Which of 9 crystals of space group R-3m has a maximum zone-centre phonon frequency without LO shift of 220.6 cm⁻¹, within 20.0 cm⁻¹? To answer this, the maximum zone-centre phonon frequency without LO shift was calculated one candidate at a time using rev-vdW-DF2 in CP2K.

Earlier calculations provide the volume per atom of all the candidates, and these values are collected in the following table.

| candidate | volume per atom (Å³) |
|---|---|
| RbLuO2 | 18.6 |
| ScGaN2 | 10.6 |
| CaHfAs2 | 22.8 |
| Hf3TiTe8 | 30.9 |
| Bi2S3 | 26.4 |
| Bi2Se3 | 29.7 |
| GaAlN2 | 9.1 |
| Bi2Te2S | 32.7 |
| Ga2Te2Se | 25.8 |

Since earlier results for crystals of space group R-3m show that a larger volume per atom generally comes with a lower maximum zone-centre phonon frequency without LO shift, this was used as a guide in the search.

Starting with Bi2Te2S, the maximum zone-centre phonon frequency without LO shift comes out as 190.5 cm⁻¹. Since the result is too low, I chose a crystal with a smaller volume per atom next, namely Hf3TiTe8 (30.9 Å³), and it gives 210.4 cm⁻¹. This meets the target of 220.6 cm⁻¹ within the tolerance, so the search ends with this crystal after two runs.